Task: among 10 crystals of three elements, find one with a mean nearest-neighbour distance of 2.27 Å, within 0.03 Å. Each candidate is calculated in turn with SevenNet-0 in SevenNet.

The table below gives the known mean atomic mass of each candidate.

```
candidate  structure  mean atomic mass (u)
CoRuSi2         P2_1                  54.0
Ga2InP3         P3m1                  57.9
Nb2Si2C3      I4/mmm                  39.7
ZrNbN2        P4/mmm                  53.0
Zn3CdS4           Pm                  54.6
CrMoB2        I4_1md                  42.4
LaGaCd         P-6m2                 107.0
MgZnF4      I4_1/amd                  27.6
CsGeBr3          R3m                  89.1
CsCuF2          R-3m                  58.6
```

The rule for crystals of three elements is simple. A higher mean atomic mass mostly comes with a larger mean nearest-neighbour distance. So mean atomic mass guides the search. First candidate: Nb2Si2C3. Result: 2.16 Å. The value is too low. A higher mean atomic mass should help, so we try ZrNbN2 (53.0 u). It gives 2.27 Å. This crystal fits. The search stops here.